## Identifying crystals that contain silicon with a target maximum zone-centre phonon frequency without LO shift

Which of 15 crystals that contain silicon has a maximum zone-centre phonon frequency without LO shift of 301.5 cm⁻¹, within 30.0 cm⁻¹? To answer this, the maximum zone-centre phonon frequency without LO shift is calculated candidate by candidate at the MACE-MPA-0 level using MACE.

Each candidate is listed below together with its mean atomic mass, which is known beforehand.

```
candidate     structure  mean atomic mass (u)
CoIrRuSi6          I4mm                 57.86
SiGeN2O              Cc                 28.95
TiTa2Si6           C222                 64.25
Ca2SiGeO6         Fm-3m                 27.69
Si5CN8             R-3m                 18.89
NiPdSi     half-Heusler                 64.40
Zr3Si3N8             Pm                 33.57
Si2Ge3Sn           Imm2                 65.46
CoRu2Si6           Immm                 47.73
SiSnSb2          P4/mmm                 97.58
MoSiC2            P-4m2                 37.01
Ta3NiSi4             Pm                 89.24
HgSiN2             P3m1                 64.17
V3CoNi3Si            Pm                 51.99
Si3SnO8            Fmm2                 27.58
```

Previous results for crystals that contain silicon reveal an inverse correlation: those with a higher mean atomic mass mostly exhibit a lower maximum zone-centre phonon frequency without LO shift. This informs the order of evaluation.

The initial calculation, for CoIrRuSi6, returns a maximum zone-centre phonon frequency without LO shift of 344.6 cm⁻¹.

With the value too high, a higher mean atomic mass is sought, and TiTa2Si6 (64.25 u) is selected. It returns 409.2 cm⁻¹.

Contrary to expectation, TiTa2Si6 takes the result further from the target. The mean atomic mass is thus not all that matters, and the search proceeds. With the value too high, a higher mean atomic mass is sought, and Si2Ge3Sn (65.46 u) is selected. It returns 297.4 cm⁻¹.

The result agrees with 301.5 cm⁻¹ within the tolerance, so this crystal is the one sought.